## Searching among crystals that contain sulfur for a prescribed transverse speed of sound

We search 10 crystals that contain sulfur for one with a transverse speed of sound of 3.4 km/s to within 0.1 km/s, computing each candidate in turn with MACE-MPA-0 in MACE 0.3.16.

For each candidate, the volume per atom is known from earlier calculations and is listed below.

| candidate | structure | volume per atom (Å³) |
|---|---|---|
| Mg6ZnCdS8 | P-1 | 18.0 |
| Zr4SeC2S | P-6m2 | 16.1 |
| ScBS3 | R-3c | 19.3 |
| Ni4Sb3S5 | R3 | 17.1 |
| K2TlBi3S6 | C2/m | 28.0 |
| Mg2Zn2TeS3 | Amm2 | 24.1 |
| AgGaS2 | I-42d | 22.2 |
| Zr2HfMoS8 | C2/m | 22.3 |
| Sn4Te2SeS | P2/m | 29.5 |
| Hf5Se3S | Cm | 21.3 |

For crystals that contain sulfur, a lower transverse speed of sound has mostly been found together with a larger volume per atom, and the selection relies on this.

1. The search begins with Zr4SeC2S. Its calculated transverse speed of sound is 3.9 km/s.
2. The value is too high. Next comes Mg6ZnCdS8, with a larger volume per atom of 18.0 Å³, giving 3.5 km/s.

After two runs, this crystal is identified as the one sought.